Setting the biaxial strain in the (001) plane so that AlGa3P4 (Amm2) has the required in-plane stress

Which biaxial strain in the (001) plane gives AlGa3P4 (Amm2) an in-plane stress of 2.42 GPa, within 0.30 GPa? Runs with PW91 in GPAW settle this. The runs are restricted to -2, -1, +1 and +2 %, and no other settings are available.

We start at +1 % and obtain 1.30 GPa. So far the result is too low, and more stretching needs more tensile stress. This points to +2 %, where we obtain 2.49 GPa. The result agrees with the target of 2.42 GPa within the tolerance, so no further runs are needed. Interpolation between the runs puts the exact value of 2.42 GPa at about +1.94 %.